The aim was to find which of 9 crystals of space group Amm2 had a Debye temperature of 558 K, within 10 K. The Debye temperature was calculated with PET-OMAD-S in UPET for one candidate at a time. Previously calculated values of the volume per atom for the candidates were as follows.

| candidate | volume per atom (Å³) |
|---|---|
| Nb2Ru3MoSi3 | 14.217 |
| Zr3Ru2WSi3 | 15.807 |
| Ca2SnSb | 28.755 |
| V2Ru3MoSi3 | 13.442 |
| V6BC3 | 9.039 |
| Cd4Te3Se | 32.669 |
| Ta2Ru3MoSi3 | 14.162 |
| MoPN3 | 13.257 |
| Zr2GaBi | 21.523 |

Earlier results for crystals of space group Amm2 showed that those with a larger volume per atom mostly had a lower Debye temperature, and this guided the choice of candidates.

1. For V2Ru3MoSi3, the first candidate, the calculated Debye temperature was 501 K.
2. The value lay below the target, so the search moved to a smaller volume per atom. For MoPN3, with 13.257 Å³, the calculation gave 544 K.
3. Being too low, the result led to the choice of V6BC3, a crystal with a smaller volume per atom of 9.039 Å³, which yielded 879 K.

The search ended without a match. The results so far, together with the rule that guided the search, placed the volume per atom of the wanted crystal between 9.039 Å³ and 13.257 Å³, but none of the untried candidates had a volume per atom in that range. The closest result was that of MoPN3, at 544 K.